Which of 8 crystals of space group P-6m2 has a volume per atom of 14.70 Å³, within 0.50 Å³? We calculate the volume per atom with vdW-DF-cx in SIESTA 5.4.2, one candidate at a time. For every candidate the mean atomic mass is already known. The table gives it.

```
candidate  mean atomic mass (u)
VInP2I2                    80.3
Sc2AlAs3                   56.9
VInP2Cl2                   49.8
VInP2Br2                   64.6
HfMoTe2S2                  99.0
InNi2Sb                    88.5
MgCuO2                     30.0
ZnSiN2                     30.4
```

Earlier calculations on crystals of space group P-6m2 reveal a trend: the crystals with a higher mean atomic mass mostly show a larger volume per atom as well. The search follows this trend.

The first candidate is MgCuO2, and its volume per atom comes out as 11.12 Å³. The value lies below the target. We therefore choose VInP2Cl2, with a higher mean atomic mass of 49.8 u, and obtain 21.70 Å³. Drawing a straight line through the two latest results, we expect the target at a mean atomic mass of roughly 36.7 u. ZnSiN2, with 30.4 u, lies nearest among the rest. It yields 11.55 Å³. After three runs, the search ends without a match. The results so far, together with the rule that guides the search, place the wanted crystal at a mean atomic mass between 30.4 u and 49.8 u, but none of the untried candidates falls in that range. The closest result belongs to ZnSiN2, at 11.55 Å³.